At which biaxial strain in the (001) plane does the strain normal to the plane of W2MoSi3Ge3 (I4mm) reach 0.9 %, within 0.1 %? We answer this with calculations using r2SCAN in VASP 6.6.1. For this question, the runs are limited to -2, -1, +1 and +2 %. Other settings cannot be computed here.

We start at +2 % and get -0.7 %.

So far the value is too low. Here some physics helps: a crystal that is stretched in a plane usually gets thinner across it. Following that, we try +1 % and get -0.4 %.

We moved in the right direction, but not far enough yet. The next run is at -1 %, and it gives 0.4 %.

The linear estimate from the last two runs is about -2.2 %. The closest setting we can use is -2 %, which gives 0.9 %.

We have hit the target of 0.9 % closely enough, so no more runs are needed. In total the search took four runs.

The table below lists every run described above, in the order in which it was made.

| strain (%) | normal strain (%) |
|---|---|
| 2 | -0.7 |
| 1 | -0.4 |
| -1 | 0.4 |
| -2 | 0.9 |